Screening of crystals of space group I-4 that contain tellurium for a target minimum optical phonon frequency

Question: which of 13 crystals of space group I-4 that contain tellurium has a minimum optical phonon frequency of 31.9 cm⁻¹, within 1.0 cm⁻¹? The minimum optical phonon frequency is calculated with PET-OMat-S in UPET, one candidate at a time. The bulk modulus of each candidate, known from earlier calculations, is listed below.

| candidate | bulk modulus (GPa) |
|---|---|
| GaCuHg2Te4 | 40 |
| ZnCuAgSiTe4 | 46 |
| MgAg2SiTe4 | 39 |
| MnGaCu2Te4 | 48 |
| MgCu2GeTe4 | 45 |
| Zn4HgTe5 | 41 |
| LiAl2AgTe4 | 34 |
| ZnAg2SiTe4 | 41 |
| AlGaCu2Te4 | 49 |
| MnCuAgSiTe4 | 45 |
| NaAl2AgTe4 | 33 |
| MgCu2SnTe4 | 42 |
| AlInCu2Te4 | 46 |

The selection uses a trend seen in earlier results for crystals of space group I-4 that contain tellurium: a higher bulk modulus mostly comes with a higher minimum optical phonon frequency.

The first candidate is MgCu2GeTe4. Its minimum optical phonon frequency comes out as 50.9 cm⁻¹. This is too high, so a crystal with a lower bulk modulus is next: LiAl2AgTe4, with a bulk modulus of 34 GPa. It gives 38.7 cm⁻¹. Since the result exceeds the target, the search turns to NaAl2AgTe4, whose bulk modulus is lower, at 33 GPa. Its result is 27.8 cm⁻¹. The closest result was that of NaAl2AgTe4, 27.8 cm⁻¹. By the computed values and the search rule, the wanted bulk modulus lies between 33 GPa and 34 GPa. The list of untried candidates contains none in this range, and the search ends here without a match.